We want a crystal among 9 films with (100) faces whose electron affinity is 2.4 eV to within 0.1 eV. Each candidate is calculated separately with optB88-vdW in SIESTA. Before these calculations, the structures were relaxed with PBE. From earlier calculations, the candidates have the following band gaps:

| candidate | crystal structure | film | band gap (eV) |
|---|---|---|---|
| Cd5TeSe4(100) | I-4m2 | 6.7 Å | 1.32 |
| HfO2(100) | P4_2/nmc | 7.2 Å | 3.78 |
| SrCaH4(100) | Pmn2_1 | 9.3 Å | 3.40 |
| SiGeO4(100) | Cmmm | 12.3 Å | 2.30 |
| NbVO4(100) | Imm2 | 4.0 Å | 0.28 |
| In2SbAs(100) | P-4m2 | 6.8 Å | 0.35 |
| HfGeO4(100) | Cmmm | 13.1 Å | 0.86 |
| BaLaGaO4(100) | I4mm | 6.0 Å | 1.11 |
| Si2CN4(100) | Aea2 | 13.8 Å | 3.69 |

The choice follows a trend from earlier results for films with (100) faces: where the band gap is larger, the electron affinity is mostly smaller.

The first calculation, for Si2CN4(100), gives an electron affinity of 3.1 eV. To bring the value down, the next choice has a larger band gap: HfO2(100), with 3.78 eV, giving 2.4 eV. That matches the target of 2.4 eV, and the search among the crystals stops here.